**The electron affinity of films with (11-20) faces that contain arsenic: a search for a target value**

Among 16 films with (11-20) faces that contain arsenic, we look for an electron affinity of 4.245 eV. Anything within 0.030 eV will do. The electron affinity comes from HSE06 calculations in VASP, done for one candidate after another. The crystal structures were relaxed beforehand, with PBE.

From earlier calculations, we have the following values of band gap.

| candidate | crystal structure | film | band gap (eV) |
|---|---|---|---|
| Cd2AsBr(11-20) | P3m1 | 9.0 Å | 1.519 |
| Al2InSb2As(11-20) | P3m1 | 4.4 Å | 2.134 |
| Mg2Sn2BiAs3(11-20) | – | 9 Å, Bi at the surface | 0.805 |
| Al5B5As8P2(11-20) | – | 9 Å, P at the surface | 1.031 |
| Ga2InSbAs2(11-20) | P3m1 | 10.7 Å | 1.306 |
| Ga2SbAs(11-20) | P3m1 | 4.2 Å | 2.188 |
| Ga2In2SbAsN2(11-20) | – | 8 Å, Sb at the surface | 0.986 |
| Sb2As3(11-20) | – | 10 Å, Sb at the surface | 0.234 |
| AlBAs2(11-20) | R3m | 7.4 Å | 1.392 |
| AlAs(11-20) | wurtzite | 10.1 Å | 2.232 |
| AlInSbAs(11-20) | R3m | 8.8 Å | 1.547 |
| Al5As4P(11-20) | R3m | 8.0 Å | 1.884 |
| Al2SbAs(11-20) | R3m | 10.6 Å | 1.145 |
| GaInSbAs(11-20) | P3m1 | 4.4 Å | 2.199 |
| Al2Ga2SbAs3(11-20) | R3m | 10.4 Å | 1.312 |
| Al2BAs3(11-20) | P3m1 | 3.8 Å | 2.310 |

For films with (11-20) faces that contain arsenic, past results show a trend. When the band gap is larger, the electron affinity is mostly smaller. We let this guide the search.

We begin with Al2BAs3(11-20). Its calculated electron affinity is 3.629 eV. To bring the value up, the next candidate has a smaller band gap: Al2SbAs(11-20) (1.145 eV). The result is 4.261 eV. We have found the crystal we were looking for. The search is over.